# Crystals that contain potassium: screening by mean nearest-neighbour distance

The question here is which of the 11 crystals that contain potassium comes to a mean nearest-neighbour distance of 4.365 Å, to within 0.040 Å. Calculations are done one candidate at a time, with optB88-vdW in CP2K. The candidates and their previously known mean atomic mass are listed here.

| candidate | mean atomic mass (u) |
|---|---|
| KBa3 (Fm-3m) | 113 |
| KAuCl4 (P2_1/c) | 63 |
| KLiSn4Cl10 (I422) | 55 |
| K2PdS2 (Immm) | 50 |
| K2NaScF6 (Fm-3m) | 26 |
| KZnBi (P4/nmm) | 104 |
| KNbCl6 (P2_1) | 43 |
| K2TeBrF6 (Fm-3m) | 40 |
| KAuF4 (I4/mcm) | 52 |
| KInSe2 (P-4m2) | 78 |
| KBiS2 (R-3m) | 78 |

Earlier work on crystals that contain potassium suggests that their mean atomic masses and mean nearest-neighbour distances mostly rise together, a higher mean atomic mass going with a larger mean nearest-neighbour distance. That guided the selection here.

1. A first calculation for KAuCl4 returns 2.473 Å.
2. As the result falls short of the target, the next candidate has a higher mean atomic mass. KBa3 (113 u) yields 4.372 Å.

This crystal meets the target within the tolerance, and the search finished after two runs.